Finding the pressure that gives Al2NiRh (P4/mmm) a target maximum zone-centre phonon frequency without LO shift

We want to find the pressure at which Al2NiRh (P4/mmm) has a maximum zone-centre phonon frequency without LO shift of 399.40 cm⁻¹, give or take 1.00 cm⁻¹. The runs use PBE in GPAW. Calculations are possible at 0, 1.5, 3, 4.5 and 6 GPa, and at no other settings.

At 0 GPa, the first calculation comes out at 383.77 cm⁻¹.

With the first run at the end of the range already too low, every remaining candidate lies on one side. The workflow picks 1.5 GPa and obtains 389.37 cm⁻¹.

Going by a straight line through the two latest results, the target should be at roughly 4.2 GPa. So we take 4.5 GPa, the nearest available, and obtain 400.07 cm⁻¹.

This meets the target within the tolerance. The search took three runs in total.

All runs are summarised in the following table, kept in the order in which they ran.

```json
[
  {"pressure (GPa)": 0, "max. phonon at Γ, no LO shift (cm⁻¹)": 383.77},
  {"pressure (GPa)": 1.5, "max. phonon at Γ, no LO shift (cm⁻¹)": 389.37},
  {"pressure (GPa)": 4.5, "max. phonon at Γ, no LO shift (cm⁻¹)": 400.07}
]
```